Finding the strain along [0001] under uniaxial stress that gives CsW3O9 (P6/mmm) a target mean nearest-neighbour distance

The target here is a mean nearest-neighbour distance of 2.0165 Å for CsW3O9 (P6/mmm), accepted within 0.0007 Å. Runs at different values of the strain along [0001] under uniaxial stress are calculated with PBEsol in VASP until one meets it. No run can be made at settings other than -1, -0.5, 0, +0.5 and +1 %.

Starting at 0 %, the calculation returns 2.0250 Å.

So far the value is too high. It is known that stretching a crystal usually moves its atoms apart, and this points to -1 % as the next setting. The run there returns 2.0162 Å.

This value matches 2.0165 Å within the tolerance, which ends the search.

From an interpolation between the calculated runs, the value of exactly 2.0165 Å corresponds to about -0.966 %.